At which strain along [001] under uniaxial stress does the band gap of GaIn5P6 (P-4m2) come to 0.681 eV, within 0.005 eV? Calculations with PBEsol, carried out in VASP 6.6.1, are used to answer this. A run may be performed at each of the settings -1, 0, +1 and +2 %, but at no other setting.

Starting at 0 %, the calculation gives 0.648 eV. The value is too low, and with only one run the direction is undetermined. The second run, at +1 %, gives 0.613 eV.

A straight line through the last two runs reaches the target at about -0.9 %. The nearest available setting is -1 %, which gives 0.680 eV. This lies within the tolerance of the target value, and no further runs are needed.